Screening crystals of space group Imm2 that contain arsenic for a target band gap

One by one, 12 crystals of space group Imm2 that contain arsenic can be calculated with RPBE in VASP. The question is which of them has a band gap of 0.39 eV, within 0.06 eV. The atomic positions and cell shapes were taken from PBE relaxations done beforehand. For each candidate, the table below gives its mean atomic mass, which is known beforehand.

```json
[
  {"candidate": "Ta2AsP", "mean atomic mass (u)": 116.95},
  {"candidate": "AlGa2As3", "mean atomic mass (u)": 65.20},
  {"candidate": "AlGaInAs3", "mean atomic mass (u)": 72.72},
  {"candidate": "GaIn4As5", "mean atomic mass (u)": 90.36},
  {"candidate": "Cs3Rb2Ca2As3", "mean atomic mass (u)": 87.46},
  {"candidate": "AlIn2AsP2", "mean atomic mass (u)": 65.58},
  {"candidate": "Ti2AlAs", "mean atomic mass (u)": 49.41},
  {"candidate": "ScPb2AsO6", "mean atomic mass (u)": 63.03},
  {"candidate": "Al3AsP2", "mean atomic mass (u)": 36.30},
  {"candidate": "AlIn2SbAs2", "mean atomic mass (u)": 88.04},
  {"candidate": "Al2Ga3As5", "mean atomic mass (u)": 63.77},
  {"candidate": "AlIn2As2N", "mean atomic mass (u)": 70.08}
]
```

The search is guided by earlier results for crystals of space group Imm2 that contain arsenic, in which a higher mean atomic mass usually came with a smaller band gap. We begin with Al3AsP2. Its band gap comes out as 1.58 eV. The value is above the target, so the next choice is AlIn2AsP2, with a higher mean atomic mass of 65.58 u, and it gives 1.00 eV. The last two results, taken along a straight line, suggest a mean atomic mass of about 96.37 u. Among the remaining candidates, GaIn4As5 with 90.36 u lies closest. Its result is 0.00 eV. A straight line through the last two results puts the target at a mean atomic mass of about 80.70 u. Of the crystals left, Cs3Rb2Ca2As3 comes nearest, at 87.46 u, and gives 0.34 eV. That is close enough to the target to end the search, after four runs, with this crystal.